**Searching among crystals that contain cadmium for a target effective electron mass**

The aim here is to identify, among 13 crystals that contain cadmium, a crystal whose effective electron mass equals 0.154 mₑ within 0.010 mₑ. Candidates are calculated one after another with r2SCAN in VASP 6.6.1. Previous calculations supply the following values of the band gap for the candidates.

```
candidate	structure	band gap (eV)
ZnCdGe4O10	Amm2	2.04
Cd4TeSeS2	I-4	1.18
Mg4ZnCdO6	Cm	2.42
MgZn2CdSi2O8	C2/m	2.96
Cd5HgTe6	P31m	0.88
Mg3Zn2CdTe6	Pm	1.78
MgCdS2	R3m	2.42
Mg2Zn3CdTe2Se4	Cm	1.29
CdPbTe2	R3m	1.18
Cd5TeSe4	I-4m2	0.88
Mg2CdO3	R3	2.09
Mg2Cd3Hg3Se8	P222	0.83
Mg2ZnCd2HgTe6	P1	1.36
```

Previous results for crystals that contain cadmium indicate that the effective electron mass is mostly larger where the band gap is larger. This relation informs the selection.

The first candidate is Mg2CdO3, for which the effective electron mass comes out as 0.299 mₑ.

This result is too high, so a crystal with a smaller band gap is taken next: Cd4TeSeS2, with a band gap of 1.18 eV. It gives 0.115 mₑ.

A straight line through the preceding two results meets the target at a band gap of approximately 1.37 eV. The candidate closest to this is Mg2ZnCd2HgTe6, with 1.36 eV, and it yields 0.122 mₑ.

On a linear estimate, the target should be met at a band gap near 2.18 eV. ZnCdGe4O10, with a band gap of 2.04 eV, is the nearest of the remaining crystals and gives 0.243 mₑ.

A straight line through the last two results places the target at a band gap of about 1.54 eV. Of the remaining candidates, Mg3Zn2CdTe6 comes closest, with 1.78 eV, and gives 0.148 mₑ.

The result matches the target of 0.154 mₑ, so this crystal is the one sought.